We look for the biaxial strain in the (001) plane that brings the volume per atom of ZnWO4 (P2/c) to 11.668 Å³ (tolerance 0.010 Å³), using MACE-MPA-0 in MACE 0.3.16. Runs are possible only at -0.5, 0, +0.5 and +1 %.

The first try uses 0 % and yields 11.601 Å³. The current result is too low. It is known that stretching a crystal usually gives it more volume. This points to +0.5 %, which gives 11.672 Å³.

With this result inside the tolerance, the search ends. It takes two runs in all. Between the runs, an interpolation puts exactly 11.668 Å³ at about +0.472 %.